To find which of 8 crystals that contain gallium has a band gap within 0.10 eV of 4.46 eV, I calculated the candidates in turn with HSEsol, using VASP. The atomic positions and cells were taken from a prior PBEsol relaxation. For guidance I used the known mean atomic mass of each candidate, given in this table.

| candidate | structure | mean atomic mass (u) |
|---|---|---|
| AlGa3Sb4 | Cm | 90 |
| Y2GaInO6 | P-6m2 | 46 |
| YGa2InO6 | P-3m1 | 44 |
| Ga2S3 | R-3c | 47 |
| ScGa2InO6 | R3 | 40 |
| ScGaInN3 | Pc | 45 |
| AlGaIn2Sb2As2 | Pm | 90 |
| Zn2Ga3InTe8 | C2 | 105 |

The choice was guided by earlier results on crystals that contain gallium: those with a higher mean atomic mass mostly have a smaller band gap. For AlGa3Sb4, my first calculation, I got 0.96 eV. That was too low. I tried ScGa2InO6 next, with a mean atomic mass of 40 u, which is lower, and found 4.41 eV. So this is the crystal I was looking for, and I stopped after two runs.